# Searching crystals of space group R3m that contain nitrogen for a given Fermi velocity

Which of 10 crystals of space group R3m that contain nitrogen has a Fermi velocity of 8.23 ×10⁵ m/s? A deviation of up to 0.10 ×10⁵ m/s is accepted. The Fermi velocity is computed with HSE06 in the unnamed plane-wave code, for one crystal after another.

The table below gives the known volume per atom of each candidate. The values are taken from earlier calculations.

| candidate | volume per atom (Å³) |
|---|---|
| TaNbCN | 10.87 |
| ZrHfCN | 12.22 |
| HfTiCN | 10.87 |
| ZrNbCN | 11.53 |
| ZrTaCN | 11.51 |
| HfTaCN | 11.36 |
| TiVCN | 9.05 |
| TaMoCN | 10.65 |
| ZrTiCN | 11.02 |
| TiTaCN | 10.26 |

The choice of candidates is guided by earlier results for crystals of space group R3m that contain nitrogen. In these, the Fermi velocity is mostly higher when the volume per atom is larger.

TiTaCN is calculated first. It gives 7.87 ×10⁵ m/s.

Since the value is too low, the next crystal needs a larger volume per atom. TaMoCN has a volume per atom of 10.65 Å³. Its calculated value is 7.27 ×10⁵ m/s.

The result for TaMoCN moved away from the target, against the rule of thumb. So the volume per atom is not all that counts. The search continues. Since the value is too low, the next crystal needs a larger volume per atom. HfTaCN has a volume per atom of 11.36 Å³. Its calculated value is 8.82 ×10⁵ m/s.

A linear estimate from the last two results points to a volume per atom of about 11.09 Å³. The closest remaining candidate is ZrTiCN, with 11.02 Å³. Its result is 8.26 ×10⁵ m/s.

The target of 8.23 ×10⁵ m/s is met by this crystal. The search stops after four runs.